Minimum direct gap of Sr2HfO4 (I4/mmm) as a function of biaxial strain in the (100) plane

For Sr2HfO4 (I4/mmm), we look for the biaxial strain in the (100) plane that gives a minimum direct gap of 5.544 eV within 0.010 eV. The minimum direct gap is calculated with HSE06@PBE, using GPAW. The crystal structures were relaxed beforehand with a different method, PBE. Only the following settings can be used in a run: -1.6, -0.8, 0, +0.8 and +1.6 %.

Starting at +1.6 %, the calculation gives 5.410 eV. The result of the first run, made at the edge of the range of settings, was below the target. This leaves settings on one side only. Of these, 0 % is run next, with the result 5.546 eV. The result meets the target of 5.544 eV within the tolerance. The search stops here. Interpolated between the runs, the setting that gives exactly 5.544 eV is about +0.024 %.